Searching crystals that contain indium for a target minimum direct gap

Aim of this experiment: find, among 15 crystals that contain indium, one with a minimum direct gap of 2.5 eV (tolerance 0.1 eV). Method: r2SCAN0 in the unnamed code, one candidate after the other. Before these calculations, all structures were relaxed with PBEsol. We already know the mean atomic mass of all candidates, as listed here.

| candidate | structure | mean atomic mass (u) |
|---|---|---|
| YGa2In3N6 | P3m1 | 54.74 |
| Sc3InN4 | Pmmm | 38.21 |
| In5As4P | I-4 | 90.48 |
| YAlInN3 | P3m1 | 45.45 |
| ScInN2 | Cm | 46.95 |
| GaInN2 | Cm | 53.14 |
| AlGa2InO6 | R3 | 37.72 |
| ScGaIn2N4 | R-3m | 50.04 |
| InAs | zinc blende | 94.87 |
| InBN2 | Cm | 38.41 |
| Y2ScInN4 | C2/m | 49.20 |
| Ga3In2As5 | R3m | 81.34 |
| Ga3In2P5 | R3m | 59.37 |
| Ga3In2N5 | R3m | 50.88 |
| In2O3 | R-3c | 55.53 |

For crystals that contain indium, earlier results indicate that the minimum direct gap is mostly smaller when the mean atomic mass is higher. The next candidate is chosen with this in mind.

Run 1: YAlInN3, which gives 4.1 eV. That is too high, so a crystal with a higher mean atomic mass is next: Ga3In2As5, with a mean atomic mass of 81.34 u. It gives 1.4 eV. The value falls short of the target. A candidate with a lower mean atomic mass is Ga3In2P5 (59.37 u), and its result is 2.6 eV. This value matches the target of 2.5 eV, so the crystal is the one sought, and we stop here.